# Adjusting biaxial strain in the (0001) plane to obtain a given c-axis product of resistivity and mean free path for TiB2 (P6/mmm)

The aim is to find, by calculation with r2SCAN in the unnamed code, the biaxial strain in the (0001) plane for which the c-axis product of resistivity and mean free path of TiB2 (P6/mmm) equals 22.00 ×10⁻¹⁶ Ω m² within 0.20 ×10⁻¹⁶ Ω m². Calculations are available at -4.5, -3, -1.5 and 0 % and at no other settings.

A first calculation is made at 0 % and returns 26.50 ×10⁻¹⁶ Ω m².

Too high a value from the first run, made at the end of the available range, leaves only one direction open. The next run therefore uses −3 % and gives 23.13 ×10⁻¹⁶ Ω m².

A linear estimate from the last two results puts the target near −4.0 %. The closest setting that can be used is −4.5 %, where the result is 21.94 ×10⁻¹⁶ Ω m².

The target of 22.00 ×10⁻¹⁶ Ω m² is thereby met within the tolerance, after three runs in all.